The aim is to find which of 13 crystals of four elements has an effective hole mass of 0.28 mₑ within 0.05 mₑ. Calculations with PBE in VASP treat the candidates one after the other.

The table below gives the minimum direct gap of every candidate from earlier calculations.

<table>
<tr><th>candidate</th><th>minimum direct gap (eV)</th></tr>
<tr><td>RbKSn2O3 (R-3m)</td><td>1.272</td></tr>
<tr><td>AlGa3As3P (Amm2)</td><td>0.687</td></tr>
<tr><td>YSc2GaN4 (I-4m2)</td><td>0.669</td></tr>
<tr><td>Sr2CaHf2O7 (I4mm)</td><td>3.881</td></tr>
<tr><td>Al4Ga3As6P (Cm)</td><td>1.173</td></tr>
<tr><td>Y2ScAlN4 (Pmm2)</td><td>1.369</td></tr>
<tr><td>AlGa6InP8 (Pm)</td><td>1.304</td></tr>
<tr><td>Mg2Zn5SeS6 (R3m)</td><td>1.713</td></tr>
<tr><td>ScAlBi2O6 (Imm2)</td><td>2.148</td></tr>
<tr><td>NbPbAsO6 (P312)</td><td>1.256</td></tr>
<tr><td>Zn2Ga2CdO6 (R3m)</td><td>0.373</td></tr>
<tr><td>La2Si3N4O3 (P-42_1m)</td><td>3.176</td></tr>
<tr><td>AlGa3As2P2 (R3m)</td><td>0.955</td></tr>
</table>

Among crystals of four elements, earlier results indicate that the minimum direct gap and the effective hole mass mostly rise together, with a larger minimum direct gap pointing to a larger effective hole mass. This guides the search.

La2Si3N4O3 comes first, with a calculated effective hole mass of 1.49 mₑ.

To bring the value down, we move to AlGa3As3P, which has a smaller minimum direct gap (0.687 eV). Its result is 0.13 mₑ.

From a straight line through the two most recent results, the target corresponds to a minimum direct gap of about 0.962 eV. The closest remaining crystal is AlGa3As2P2 (0.955 eV), with a result of 0.16 mₑ.

A linear estimate from the last two results places the target near a minimum direct gap of 2.027 eV. The nearest remaining candidate, ScAlBi2O6 with 2.148 eV, yields 1.29 mₑ.

A straight line through the last two results puts the target at a minimum direct gap of about 1.082 eV. Of the remaining candidates, Al4Ga3As6P comes closest (1.173 eV) and gives 0.17 mₑ.

From a straight line through the two most recent results, the target corresponds to a minimum direct gap of about 1.269 eV. The closest remaining crystal is RbKSn2O3 (1.272 eV), with a result of 0.25 mₑ.

This crystal fulfils the criterion, which concludes the search.